Which of 8 crystals that contain fluorine has a mean nearest-neighbour distance of 2.3398 Å, within 0.0200 Å? To answer this, the mean nearest-neighbour distance is calculated with PBE in SIESTA 5.4.2 for one candidate after another. The table below lists the mean atomic mass of each candidate, which is already known.

\begin{tabular}{lrr}
\hline
candidate & structure & mean atomic mass (u) \\
\hline
RbYF4 & R-3m & 41.7 \\
LiF & wurtzite & 13.0 \\
NbO2F & P4/mmm & 36.0 \\
Na3ZrF8 & Cmcm & 26.0 \\
CsYF4 & R-3m & 49.6 \\
MgSc4ZnN4F4 & F-43m & 28.7 \\
MnPtF6 & R-3 & 45.5 \\
K2ReCl2F4 & P4/mmm & 45.7 \\
\hline
\end{tabular}

In earlier results for crystals that contain fluorine, the mean atomic mass and the mean nearest-neighbour distance mostly rise together, so that a higher mean atomic mass tends to mean a larger mean nearest-neighbour distance. The candidates are picked with this in mind.

1. A first calculation for LiF gives a mean nearest-neighbour distance of 1.9026 Å.
2. The result is below the target. We therefore move to a crystal with a higher mean atomic mass, namely NbO2F (36.0 u), which gives 1.9716 Å.
3. This is too low, so the next candidate has a higher mean atomic mass: K2ReCl2F4, whose mean atomic mass is 45.7 u. It gives 2.4844 Å.
4. From the last two results, a straight line reaches the target at a mean atomic mass of roughly 43.0 u. The remaining candidate closest to this is RbYF4, at 41.7 u, and it gives 2.3446 Å.

This is the crystal the search was looking for.